At which thickness of a film with (110) faces does CdS (zinc blende) attain an electron affinity of 4.447 eV, within 0.050 eV? The question was addressed by a series of PW91 calculations in GPAW 26.7.0. All structures were relaxed beforehand with PBE, and these geometries were kept for the present calculations. The runs are restricted to the settings 4.2, 8.4, 12.6 and 16.8 Å.

The search was started at 12.6 Å, where a value of 4.627 eV was obtained. A value above the target was obtained, and one run alone gives no direction, so 16.8 Å was tried next, with the result 4.735 eV. The last step went the wrong way, so the next run was placed on the other side, at 8.4 Å. It gave 4.454 eV. This is within the tolerance of the target, and the search was ended after three runs.